## Matching a wanted maximum zone-centre phonon frequency without LO shift within a set of crystals that contain aluminium

Which of 15 crystals that contain aluminium has a maximum zone-centre phonon frequency without LO shift of 647 cm⁻¹, within 10 cm⁻¹? The maximum zone-centre phonon frequency without LO shift is calculated for one candidate at a time with PET-OMat-S in UPET 0.3.1.

Previous calculations give the following mean nearest-neighbour distances for the candidates.

| candidate | mean nearest-neighbour distance (Å) |
|---|---|
| Al2Co (Fddd) | 2.42 |
| KSrAl7Ge (P4mm) | 2.81 |
| AlGa2As3 (Cm) | 2.49 |
| TiAlCoRh (Pmmm) | 2.58 |
| ZrHfAl2Au2 (P-62m) | 2.70 |
| AlGaNiPd (P4mm) | 2.55 |
| Al2SbP (R-3m) | 2.63 |
| LaAlO3 (cubic perovskite) | 2.06 |
| AlIn3As4 (P-43m) | 2.57 |
| AlC2N (Pmm2) | 1.67 |
| Al4Co2AgRu (I4/mmm) | 2.50 |
| Al2CuRu (Amm2) | 2.57 |
| Ti3AlCu2 (P4/mmm) | 2.71 |
| TiAl2Ru3 (P-3m1) | 2.61 |
| Y2AlGaP4 (Cm) | 2.47 |

Previous calculations on crystals that contain aluminium show that a lower maximum zone-centre phonon frequency without LO shift is mostly found together with a larger mean nearest-neighbour distance. The next candidate is chosen with this in mind.

The first result, for AlGa2As3, is 359 cm⁻¹. The last value being too low, LaAlO3 follows, with a smaller mean nearest-neighbour distance of 2.06 Å. It returns 645 cm⁻¹. With this result inside the tolerance, the crystal is identified and the search stops.